Finding the strain along [1-100] under uniaxial stress that gives HfS2 (CdI2 type) a set transverse strain

Goal: a transverse strain of 0.339 % ± 0.030 % for HfS2 (CdI2 type), by varying the strain along [1-100] under uniaxial stress. Calculations: PBE+D3(BJ), VASP. The search is restricted to the settings -2, -1, +1 and +2 %.

The run at +2 % comes out at -0.333 %.

A crystal that is stretched in one direction usually shrinks across it. With the value too low, the search moves to +1 %, which gives -0.170 %.

A straight line through the last two runs reaches the target near -2.1 %. The nearest available setting, -2 %, gives 0.347 %.

This lies within the tolerance. Done after three runs.